Problem: find the biaxial strain in the (11-20) plane for which the minimum direct gap of BaTiO3 (R3m) is 2.455 eV, within 0.030 eV. Method: calculations with PBEsol, carried out in CP2K. We are restricted to runs at -1.6, -0.8, 0, +0.8 and +1.6 %.

Starting at +0.8 %, we obtain 2.867 eV. The value lies above the target, but from one run we cannot tell which way to move. A run at -0.8 % gives 2.596 eV.

The linear estimate from the last two runs is about -1.63 %. The closest setting we can use is -1.6 %, and there the result is 2.462 eV. That result is close enough to 2.455 eV, and the search stops after three runs.